# Required biaxial strain in the (001) plane for a target density in CoNiW8Si2 (P422)

The density of CoNiW8Si2 (P422) depends on the biaxial strain in the (001) plane. Target: 16.30 g/cm³, tolerance 0.03 g/cm³. Each run is a MACE-MPA-0 calculation in MACE 0.3.16. Results can be obtained only for -4.5, -3, -1.5 and 0 %.

First run, at 0 %: 16.07 g/cm³. Current result: too low. From physics, stretching a crystal usually lowers its density. So the search moves to −1.5 %. Result: 16.31 g/cm³. That meets the target of 16.30 g/cm³ within the tolerance. No further runs are needed. For reference, interpolation puts exactly 16.30 g/cm³ at about −1.44 %.